# Screening crystals that contain indium for a target effective hole mass

Which of 13 crystals that contain indium has an effective hole mass of 1.32 mₑ, within 0.04 mₑ? We calculated the effective hole mass with PBEsol in VASP 6.6.1, one candidate at a time. The minimum direct gap of each candidate, known from earlier calculations, is listed in the following table.

```
candidate          minimum direct gap (eV)
InTl2I3 (Cmmm)                         1.2
AlInBN3 (P2_1)                         2.5
AlGaIn4N6 (P3)                         0.4
In4SeS3 (Pm)                           1.3
YInN2 (P-3m1)                          1.0
Al3InHg2Se8 (C2)                       1.2
GaInB2N4 (I-4)                         2.9
Ga2InAs2P (I-4m2)                      0.4
ScInTl2F6 (Fm-3m)                      2.2
LaScIn2O6 (P-6m2)                      1.5
Al3InAs2P2 (Pmm2)                      1.3
ScGa2In3N6 (C2)                        1.3
Sc6AlInN8 (P-42m)                      2.2
```

The choice of candidates was guided by earlier results for crystals that contain indium, in which a larger minimum direct gap mostly goes with a larger effective hole mass.

1. The search started with Al3InHg2Se8, whose effective hole mass comes out as 0.30 mₑ.
2. To raise the result, we selected a crystal with a larger minimum direct gap: ScInTl2F6, at 2.2 eV. Its calculation yields 1.30 mₑ.

This agrees with the target of 1.32 mₑ within the tolerance, so this crystal is the one sought, identified after two runs.